Picking a crystal from crystals that contain arsenic by its minimum direct gap

Which of these 13 crystals that contain arsenic has a minimum direct gap of 1.571 eV, within 0.060 eV? I calculated the minimum direct gap with PBE in VASP, one candidate at a time.

The formation energy of each candidate is already known from earlier calculations, and I list it in the table below.

| candidate | formation energy (eV/atom) |
|---|---|
| Al3Ga2As5 (R3m) | −0.430 |
| Y2ScAsN4 (Pmm2) | −0.989 |
| Al6GaAs6P (Imm2) | −0.482 |
| Al2Ga5InAs8 (Cm) | −0.347 |
| Al12Sb3As8P (Cm) | −0.396 |
| Al2Ga3As5 (Imm2) | −0.400 |
| Ga4In4As3P5 (P1) | −0.287 |
| Al2Ga2InAs2P3 (Cm) | −0.411 |
| Al3AsP2 (I-4m2) | −0.576 |
| Al6Sb3AsP2 (Cm) | −0.326 |
| Zn2As2O7 (C2/m) | −1.279 |
| Al2GaSb2As (P3m1) | −0.231 |
| HfGeSn2As4 (Cm) | −0.011 |

In earlier results for crystals that contain arsenic, the minimum direct gap is mostly smaller when the formation energy is higher. This trend guides the choice.

First candidate: Ga4In4As3P5, with 0.296 eV. Since the result is below the target, I picked Y2ScAsN4, with a lower formation energy of −0.989 eV/atom. Its result is 0.468 eV. Too low. I moved to Zn2As2O7, whose formation energy is lower at −1.279 eV/atom, and got 2.132 eV. After three runs, the search ends without a match. Going by the results so far and the rule I used to pick candidates, the crystal I am after should have a formation energy between −1.279 eV/atom and −0.989 eV/atom, but none of the untried candidates falls in that range. The closest I got was Zn2As2O7, at 2.132 eV.